### Matching a wanted density within crystals of space group P3m1

Among 10 crystals of space group P3m1, we look for one with a density of 5.172 g/cm³, within 0.100 g/cm³. Each candidate is calculated in turn with LDA in GPAW. For every candidate, the mean atomic mass is known in advance:

```
candidate  mean atomic mass (u)
Mo2TeSe2S                 84.92
Ga2TeSe                   86.50
SiGe11                    68.92
GePbSeC                   92.70
ZnGeCS                    45.52
SiPbAs2                   96.28
InAu2Pd                  153.79
Mo2Te2SeS                 93.02
Hg2SeS                   128.05
HgPbSeS                  129.71
```

Within crystals of space group P3m1, earlier results link a higher mean atomic mass to a higher density in most cases. This points the search to the next candidate.

The calculation for Mo2Te2SeS, the first candidate, gives 7.479 g/cm³. The result is above the target. We turn to SiGe11, whose mean atomic mass is lower at 68.92 u, and obtain 5.185 g/cm³. With a value this close to the target of 5.172 g/cm³, this crystal is the answer, found after two runs.